## Screening crystals that contain indium by volume per atom

Among 8 crystals that contain indium, we want one whose volume per atom is 11.8 Å³, within 0.5 Å³. The volume per atom is calculated for each candidate in turn, with LDA in Quantum ESPRESSO. We already have the mean atomic mass for all candidates, as shown in the table.

| candidate | mean atomic mass (u) |
|---|---|
| ScGa2InO6 (R3) | 39.52 |
| Al2InP3 (Imm2) | 43.62 |
| GaInSe2 (I4/mcm) | 85.62 |
| InAs (rock salt) | 94.87 |
| AlIn3P4 (P3m1) | 61.92 |
| ScInN2 (R-3m) | 46.95 |
| Al5InPN5 (P3m1) | 29.23 |
| ScGa2InO6 (P-6m2) | 39.52 |

The choice is guided by earlier results for crystals that contain indium, where a higher mean atomic mass usually came with a larger volume per atom. The first candidate is ScGa2InO6 (R3), and its volume per atom comes out at 10.5 Å³. We fell short, so the next pick has a higher mean atomic mass. That is ScInN2, with 46.95 u, giving 11.5 Å³. This crystal fits the requirement, which wraps up the search after two runs.